This study seeks the share of As replaced by N that brings the bulk modulus of BAs (zinc blende) to 159.47 GPa, within 10.00 GPa, by means of GFN1-xTB calculations with tblite. Runs could be performed exclusively at 0, 25, 50, 75 and 100 %, and no intermediate settings were considered.

We begin at 50 %, which gives 218.94 GPa. The value lies above the target. To establish the direction of change, a second run at 0 % is made, giving 157.97 GPa. The value thus meets the target of 159.47 GPa within the stated tolerance, and the search ends here after two runs.